Searching among crystals of space group Pmm2 that contain palladium for a chosen transverse speed of sound

In this example we have 13 crystals of space group Pmm2 that contain palladium and want to find one whose transverse speed of sound is 2.95 km/s, within 0.02 km/s. The transverse speed of sound is calculated for one candidate at a time, using MACE-MPA-0 in MACE. Earlier calculations have already provided the mean nearest-neighbour distance for every candidate, as shown in the table below.

```
candidate    mean nearest-neighbour distance (Å)
Ti2CuPd                                     2.71
Mn2Ni6Pd3Pt                                 2.58
Co6NiPd                                     2.47
FeNiPdPt                                    2.65
MnFe2Ni6Pd3                                 2.55
MnCoNiPd                                    2.52
MnCoNi5Pd                                   2.52
Fe2Ni6Pd3Pt                                 2.57
CoNi6Pd                                     2.48
Fe3CoNi4Pd4                                 2.60
MnFe2Ni7Pd2                                 2.54
Co5PdSi5Ge                                  2.33
MnCoCuPd                                    2.53
```

To choose among the candidates, we rely on earlier results for crystals of space group Pmm2 that contain palladium. In those, a larger mean nearest-neighbour distance has mostly been accompanied by a lower transverse speed of sound.

The first candidate is MnCoCuPd, and the calculation gives a transverse speed of sound of 2.73 km/s. Since the result is too low, the next candidate should have a smaller mean nearest-neighbour distance. Co6NiPd, at 2.47 Å, gives 3.06 km/s. Estimate by straight line: mean nearest-neighbour distance ≈ 2.49 Å. Next CoNi6Pd (2.48 Å): 2.96 km/s. That is close enough to 2.95 km/s, which makes this crystal the one we wanted. We needed three runs to find it.